For Si4GeSnC4 (P3m1), the question is which biaxial strain in the (11-20) plane yields a volume per atom of 13.27 Å³, within 0.03 Å³. The answer is sought through GFN1-xTB calculations performed with tblite 0.8.0. Only the settings -1.6, -0.8, 0, +0.8 and +1.6 % are accessible to the calculations.

Starting at -1.6 %, the value obtained is 13.10 Å³.
At this stage the result is too low. It is known that stretching a crystal usually gives it more volume. The search therefore moves to 0 %, where the value is 13.40 Å³.
A straight line through the last two runs reaches the target at about -0.69 %. The nearest available setting, -0.8 %, gives 13.25 Å³.
The target of 13.27 Å³ is met at -0.8 %, with 13.25 Å³. The search took three runs.